### Target Young's modulus within crystals of space group C2 that contain arsenic

Candidates are calculated one after another until one has a Young's modulus of 87.36 GPa, within 2.00 GPa. The pool holds 9 crystals of space group C2 that contain arsenic. The method is PET-MAD-S 1.6+D3(BJ) in UPET. Each candidate has a volume per atom from earlier calculations. These values are collected in the table.

| candidate | volume per atom (Å³) |
|---|---|
| Nb4As3P | 16.9 |
| AlGaIn4Sb2As4 | 28.1 |
| Ga3In2As5 | 24.5 |
| Al5In3As2P6 | 22.6 |
| AlIn7As2P6 | 25.3 |
| Sc2In2As3F3 | 21.6 |
| Ga2In2SbAs2P | 25.8 |
| Al7InAs2P6 | 21.4 |
| Zn4Ge2SnPbAs8 | 23.8 |

Earlier results for crystals of space group C2 that contain arsenic show a trend. Those with a larger volume per atom mostly have a lower Young's modulus. This guides the choice of candidate.

The first candidate is Al7InAs2P6. Its Young's modulus comes out as 108.13 GPa. The value is too high. The search moves to a larger volume per atom. For Al5In3As2P6, with 22.6 Å³, the result is 96.39 GPa. If the last two results are joined by a straight line, the target corresponds to a volume per atom of roughly 23.5 Å³. Among those not yet calculated, Zn4Ge2SnPbAs8 (23.8 Å³) is nearest, and the result is 88.06 GPa. With this result the search is complete after three runs. This crystal is the answer.